The question here is at which share of Zn replaced by Mg the lattice parameter a of ZnS (zinc blende) reaches 5.632 Å, within 0.010 Å. We answer it with PET-OMat-S calculations in UPET. Runs can only be done at the following settings: 0, 25, 50, 75 and 100 %.

Our first run is at 100 %, with a result of 5.696 Å. With the first run at one end of the range and its value too high, the remaining choices all lie on one side. Running 50 % gives 5.574 Å.

A linear estimate from the last two runs gives about 74 %. The nearest setting we can use is 75 %, and it gives 5.636 Å. That lands within the tolerance, so we are done after three runs.